The question here is which biaxial strain in the (001) plane brings the density of NbAlFe2 (Heusler) to 7.61 g/cm³, within 0.02 g/cm³. We answer it with PBE calculations in VASP 6.6.1. Only -1.5, -0.75, 0, +0.75 and +1.5 % are available as settings for the runs.

The search opens at 0 %, with a result of 7.46 g/cm³. Physics gives a clear hint here, since stretching a crystal usually lowers its density. As the value so far is too low, the next step is -1.5 %, which yields 7.61 g/cm³. That is within the tolerance, so the search ends here after two runs.